# Finding the thickness of a film with (001) faces that gives ZrAs2 (Pnma) a desired surface energy

For ZrAs2 (Pnma), the thickness of a film with (001) faces is sought at which its surface energy comes to 1.485 J/m², within 0.002 J/m², by means of PBEsol calculations performed with GPAW. Calculations are available only at 4.5, 9, 13.5 and 18 Å, so the answer can be given only in terms of these settings.

At 13.5 Å, the initial run produces 1.480 J/m². The value lies below the target, but one run alone cannot show which way to go, and a second run at 4.5 Å therefore follows. It gives 1.237 J/m².

The direction of the last step was wrong, and the search accordingly moves to 18 Å, on the other side, where the result is 1.485 J/m². This falls within the tolerance around the target of 1.485 J/m², so the search closes after three runs.